This search covers 11 crystals of space group I-4. The target is an elastic constant C11 of 107.1 GPa, within 5.0 GPa, calculated with PET-OMat-S in UPET for one candidate at a time. Earlier calculations give the mean nearest-neighbour distance of each candidate, listed below.

| candidate | mean nearest-neighbour distance (Å) |
|---|---|
| MgAg2SiTe4 | 2.659 |
| Al5AsP4 | 2.394 |
| Ca2WMoO8 | 1.919 |
| ZnSi2GeN4 | 1.874 |
| Si9C | 2.143 |
| LiPbBO4 | 1.646 |
| LiBePS4 | 2.129 |
| ZnAg2SiTe4 | 2.643 |
| AlTlAg2S4 | 2.394 |
| LiGe2BiP4 | 2.432 |
| BeCu2GeTe4 | 2.516 |

Among crystals of space group I-4, a larger mean nearest-neighbour distance has in earlier results mostly gone with a lower elastic constant C11. The search makes use of this.

First, LiBePS4 is calculated, giving 63.7 GPa.

The result falls short of the target, so the search turns to a smaller mean nearest-neighbour distance. With ZnSi2GeN4, whose mean nearest-neighbour distance is 1.874 Å, the value is 250.6 GPa.

The value lies above the target. The next candidate has a larger mean nearest-neighbour distance: Ca2WMoO8, at 1.919 Å, which gives 126.3 GPa.

Status: no match. Wanted mean nearest-neighbour distance: between 1.919 Å and 2.129 Å, as inferred from the results so far and the search rule. Untried candidates in that range: none. Closest result: Ca2WMoO8, 126.3 GPa.